**Adjusting the strain along [0001] under uniaxial stress to reach a set volume per atom in Si3Ge5 (P3m1)**

Using PET-OMat-S in UPET 0.3.1, we determined the strain along [0001] under uniaxial stress required for the volume per atom of Si3Ge5 (P3m1) to equal 21.84 Å³ within 0.03 Å³. Runs are available at -3.6, -2.4, -1.2 and 0 % and at no other settings.

The first calculation, at 0 %, gave 22.40 Å³. The next setting, −1.2 %, was selected on physical grounds: the value so far was too high, and stretching a crystal usually gives it more volume. This run gave 22.21 Å³. The last two results, joined by a straight line, point to about −3.5 %. A calculation at the nearest available setting, −3.6 %, gave 21.85 Å³. The result is within the tolerance, and no further runs were needed. In total the search took three runs.